At which biaxial strain in the (001) plane does the strain normal to the plane of Li6BrClO2 (P4/mmm) come to 0.8 %, within 0.1 %? This is answered by r2SCAN calculations carried out in the unnamed plane-wave code. The settings available for runs are limited to -2, -1, +1 and +2 %.

A first run is made at +2 %, giving -1.3 %.

It is known that a crystal that is stretched in a plane usually gets thinner across it. With the current value too low, -1 % was therefore chosen next, and 0.7 % was obtained.

This result lies within the tolerance of the target value, so no further runs were made.